Task: search 16 crystals of space group I-4 for a maximum zone-centre phonon frequency without LO shift of 792 cm⁻¹ within 30 cm⁻¹, running PET-MAD-S 1.6 in UPET for one candidate at a time. Start from bulk modulus, known for each candidate from earlier calculations.

\begin{tabular}{lr}
\hline
candidate & bulk modulus (GPa) \\
\hline
Cd4HgTe5 & 37.36 \\
Li2AlInS4 & 43.71 \\
Cd5Te4Se & 39.27 \\
NaInW2O8 & 98.22 \\
Tl2CuAgTe4 & 42.87 \\
MgTiCu2Te4 & 50.25 \\
CuAgHgGeS4 & 62.63 \\
Al4GaP5 & 79.78 \\
Cu2HgSiTe4 & 53.36 \\
AlGa4N5 & 193.16 \\
InCuSn2P4 & 68.31 \\
Zn5Te4Se & 48.92 \\
HfGe2SnO8 & 217.90 \\
NbZn2BAs4 & 76.39 \\
Ga5Sb4N & 59.19 \\
AlGaAg2Se4 & 53.74 \\
\hline
\end{tabular}

Use the trend found earlier for crystals of space group I-4: a higher bulk modulus mostly means a higher maximum zone-centre phonon frequency without LO shift. Candidate 1 is CuAgHgGeS4, which gives 347 cm⁻¹. The result is below the target, so we move to a higher bulk modulus and take AlGa4N5, at 193.16 GPa. Result: 709 cm⁻¹. To bring the value up, we choose a higher bulk modulus. HfGe2SnO8 has 217.90 GPa and gives 794 cm⁻¹. This is the one looked for. It agrees with 792 cm⁻¹ within the tolerance.